## Selecting a crystal by defect formation energy from arsenic vacancies

This section looks among 9 arsenic vacancies for one whose defect formation energy lies within 0.1 eV of 1.5 eV. Each candidate was calculated in turn with PBE in CP2K 2026.2. Earlier calculations provide the following values of the maximum shift of a host atom for the candidates.

```json
[
  {"candidate": "In2SbAs", "crystal structure": "P-4m2", "defect": "As vacancy, cell of 31 atoms", "max. shift of a host atom (Å)": 0.28},
  {"candidate": "RuOsAs4", "crystal structure": "P2/m", "defect": "As vacancy (next to 1 As, 1 Os and 2 Ru), cell of 23 atoms", "max. shift of a host atom (Å)": 0.28},
  {"candidate": "CoNiSi2As2", "crystal structure": "R3m", "defect": "As vacancy (next to 3 Co, 1 Ni and 6 Si), cell of 23 atoms", "max. shift of a host atom (Å)": 0.18},
  {"candidate": "Sn4As3", "crystal structure": "R-3m", "defect": "As vacancy (site 1 of 2), cell of 27 atoms", "max. shift of a host atom (Å)": 0.17},
  {"candidate": "Sn4As3P", "crystal structure": "Pm-3m", "defect": "As vacancy, cell of 31 atoms", "max. shift of a host atom (Å)": 0.02},
  {"candidate": "GeAsSe", "crystal structure": "–", "defect": "As vacancy, sheet, cell of 23 atoms", "max. shift of a host atom (Å)": 0.88},
  {"candidate": "Ga3Sb2As", "crystal structure": "Imm2", "defect": "As vacancy, cell of 29 atoms", "max. shift of a host atom (Å)": 0.56},
  {"candidate": "NaCuAs", "crystal structure": "P6_3/mmc", "defect": "As vacancy, cell of 23 atoms", "max. shift of a host atom (Å)": 0.35},
  {"candidate": "In2AsP", "crystal structure": "P-4m2", "defect": "As vacancy, cell of 31 atoms", "max. shift of a host atom (Å)": 0.43}
]
```

In earlier results for arsenic vacancies, those with a larger maximum shift of a host atom mostly had a higher defect formation energy. I relied on this when choosing the next candidate.

I began with the As vacancy in Sn4As3, which gave 0.9 eV. This is too low, so I turned to a crystal with a larger maximum shift of a host atom: the As vacancy in NaCuAs, whose maximum shift of a host atom is 0.35 Å. It gave 1.5 eV. With this result inside the tolerance, this crystal is the one sought, found after two runs.